Finding the biaxial strain in the (100) plane at which YVO4 (I4_1/amd) reaches a chosen band gap

We wish to determine the biaxial strain in the (100) plane that brings the band gap of YVO4 (I4_1/amd) to 2.920 eV, to within 0.005 eV. The calculations are made in SIESTA with PBEsol. These calculations start from crystal structures that had been relaxed with HSE06. The available settings are limited to -2, -1, 0, +1 and +2 %, and the answer must be sought among these.

At 0 %, the calculated value is 2.959 eV.

The value is above the target, but one run alone does not show which way to move. A second run at +2 % yields 2.918 eV. This lies within the tolerance, and we stop the search at this point.